At which share of In replaced by Ga does the volume per atom of In4TeSeS2 (P3m1) come to 24.6 Å³, within 0.2 Å³? We answer this with r2SCAN+D3(BJ)-ATM calculations in the unnamed code. Calculations are available only at 0, 37.5, 62.5, 75 and 100 %.

A first run at 62.5 % returns 26.3 Å³.
Since the result exceeds the target and the direction of change is not yet known, a second run follows at 75 %, yielding 25.8 Å³.
The last step went the right way, yet not far enough. A further run at 100 % gives 24.6 Å³.
This result lies within the tolerance, which ends the search after three runs.

For reference, the table gives all runs in the sequence in which they were performed.

```
share replaced (%)  volume per atom (Å³)
62.5                                26.3
75                                  25.8
100                                 24.6
```